# Searching crystals of four elements for a target Young's modulus

This search covers 10 crystals of four elements. The goal is a Young's modulus of 118.7 GPa within 8.0 GPa, and we calculate candidates one at a time using SevenNet-l3i5+D3(BJ) in SevenNet. Earlier calculations give the formation energy of each candidate, listed below.

| candidate | structure | formation energy (eV/atom) |
|---|---|---|
| Ba3HfSn2O9 | P-3m1 | -2.723 |
| Ga2InCuO4 | P-6m2 | -1.393 |
| Zr2NiPtGe2 | P-4m2 | -0.884 |
| AlCu2BSe4 | I-4 | -0.339 |
| Ba2ZrPbO6 | I4/m | -2.573 |
| Bi2Sb2Te5Se | Pm | -0.218 |
| SrHf2PbO6 | Fm-3m | -3.033 |
| GeSnBi4Te8 | Cm | -0.230 |
| MnBi2Te2Se2 | R-3m | -0.335 |
| HfSn3Se6S2 | P3m1 | -0.673 |

In earlier results for crystals of four elements, the ones whose formation energy is higher mostly have a Young's modulus that is lower, so the formation energy is a useful guide here. The first candidate is Ba2ZrPbO6, and its Young's modulus comes out as 126.8 GPa. The value lies above the target, and Ga2InCuO4, whose formation energy of -1.393 eV/atom is higher, is tried next. The result is 135.0 GPa. The result for Ga2InCuO4 moved away from the target, against the rule of thumb, so the formation energy is clearly not all that counts. We carry on with the search. Being too high, this points towards a higher formation energy. The candidate Zr2NiPtGe2, with a formation energy of -0.884 eV/atom, gives 114.5 GPa. This crystal meets the requirement, which finishes the search after three runs.